The question for PbBr2 (R-3m) is at which number of layers its minimum direct gap reaches 2.55 eV, within 0.03 eV. We are answering it with LDA calculations in GPAW 26.7.0. Before these calculations, we relaxed all structures with rVV10. For now, the set of settings we can run is limited to 1, 2, 3 and 5 layers.

Starting from 5 layers, we get 2.31 eV. A value that is too low from the very end of the range narrows things down to one side. Our next run therefore used 2 layers, and it returned 2.53 eV. This meets the target of 2.55 eV within the tolerance, and the search is finished.